I was looking for one among 12 crystals of four elements with a band gap of 0.471 eV, to within 0.100 eV. Each candidate was calculated in turn in VASP using HSE06+D3(BJ). The crystal structures had been relaxed with PBEsol before these calculations.

I already had the mean atomic mass for all candidates:

\begin{tabular}{lr}
\hline
candidate & mean atomic mass (u) \\
\hline
LaAgTeO (P3m1) & 97.6 \\
AlInSbAs (P3m1) & 84.6 \\
Cu2ZnSnS4 (I-4) & 54.9 \\
BiSbTe2S (Cm) & 123.6 \\
AlInCu2Te4 (I-4) & 97.4 \\
Zn2Hg2SeS3 (P3m1) & 88.4 \\
Al3In2As2P3 (R3m) & 55.3 \\
GaIn5As2P4 (P1) & 76.5 \\
Li2Ag2BrCl3 (R3m) & 52.0 \\
AlInCu2O4 (P2/m) & 41.6 \\
MgCd2HgTe4 (Cm) & 120.0 \\
LuCuNCl (P3m1) & 72.0 \\
\hline
\end{tabular}

For crystals of four elements, a higher mean atomic mass had mostly gone with a smaller band gap in earlier results. I chose candidates with that in mind. The search began with MgCd2HgTe4, for which I got 1.520 eV. That was too high, so I took a crystal with a higher mean atomic mass next: BiSbTe2S, with a mean atomic mass of 123.6 u. It gave 0.535 eV. That was within the tolerance of the target, so this crystal was the one I was looking for.